# Selection by mean nearest-neighbour distance from crystals that contain selenium

Target: mean nearest-neighbour distance of 2.5642 Å (tolerance 0.0200 Å). Candidates: 11 crystals that contain selenium. Method: rev-vdW-DF2, VASP, one candidate per run. The candidates and their known mean atomic mass:

```
candidate          mean atomic mass (u)
Ga7InSe8 (Cm)                      77.2
VW3SeS7 (P3m1)                     75.5
WPbSe2S2 (P3m1)                   102.2
HfPtSe2S2 (P-3m1)                  99.3
TiSnSe4 (P-3m1)                    80.4
HfPtMoSe6 (R3)                    104.8
ZrPt2Se6 (P-3m1)                  106.1
Sn2TeSe (Pmn2_1)                  111.0
VW3Se8 (Imm2)                     102.9
Zr2Te3Se (P3m1)                   107.4
VWSe2S2 (P3m1)                     76.1
```

Among crystals that contain selenium, a higher mean atomic mass has mostly gone with a larger mean nearest-neighbour distance in earlier results, and the search uses this.

1. For VW3Se8, the first candidate, the calculation gives 2.5239 Å.
2. Too low. Next candidate with a higher mean atomic mass: ZrPt2Se6 (106.1 u), result 2.5874 Å.
3. Linear estimate from the last two results: mean atomic mass ≈ 104.9 u. Nearest remaining candidate: HfPtMoSe6 (104.8 u), result 2.5693 Å.

This crystal is the one that was looked for.